Calculations with PET-OMat-S, carried out in UPET for one candidate after another, are used to find which of 12 crystals of space group P-43m has a longitudinal speed of sound of 2.9 km/s within 0.3 km/s. Each candidate has a mean nearest-neighbour distance known from earlier calculations. These values appear in the following table.

```
candidate    mean nearest-neighbour distance (Å)
ZrHf3Pt4Ge4                               2.6709
In3BP4                                    2.2443
Zn4TeSe3                                  2.5218
Ga4SbAs3                                  2.5311
Si5C3                                     1.9983
Cd4TeSe3                                  2.7197
Hg4TeSe3                                  2.7462
GaAl3N4                                   1.9144
Zr3HfPt4Ge4                               2.6773
TaSi3Ge4                                  2.4619
Hg4TeS3                                   2.6518
Ge7C                                      2.2466
```

Earlier results for crystals of space group P-43m show that those with a larger mean nearest-neighbour distance mostly have a lower longitudinal speed of sound. This trend guides the choice of candidates. Calculated first, Cd4TeSe3 has a longitudinal speed of sound of 3.4 km/s. Above the target as it is, this result calls for a crystal with a larger mean nearest-neighbour distance. The choice falls on Hg4TeSe3, with 2.7462 Å, which gives 2.8 km/s. With this result inside the tolerance, the search among the crystals stops here.